### Lattice parameter a of ZrMoSiGe (Pmmm) versus pressure: search for a target value

Target: a lattice parameter a of 3.435 Å for ZrMoSiGe (Pmmm), within 0.003 Å. The pressure is varied, and each run is calculated with PBEsol in VASP. The available settings are limited to 0, 3, 6 and 12 GPa.

We start at 0 GPa and obtain 3.489 Å. The result so far is too high. The search continues on the side indicated by the fact that pressure usually shortens the lattice parameters, with 6 GPa giving 3.462 Å. A straight line through the two latest results meets the target near 12.0 GPa, so 12 GPa is run next. It gives 3.436 Å. With the target of 3.435 Å met within tolerance, no further run is needed. The search took three runs.